Finding the share of Cs replaced by Rb that gives CsO (Immm) the wanted lattice parameter c

We want to find the share of Cs replaced by Rb at which CsO (Immm) has a lattice parameter c of 7.44 Å, within 0.02 Å. The runs are done with PBEsol in Quantum ESPRESSO. Keep in mind that calculations are available only at 0, 25, 50, 75 and 100 %, so the answer has to be one of these settings.

We start at 100 % and obtain 7.00 Å. A value that is too low at an extreme setting leaves only one direction open. Accordingly, 75 % was examined next, and it gave 7.11 Å.

A straight line through the last two runs reaches the target at about 0 %. The nearest available setting is 0 %, which gives 7.43 Å. This is within the tolerance, so the search stops here.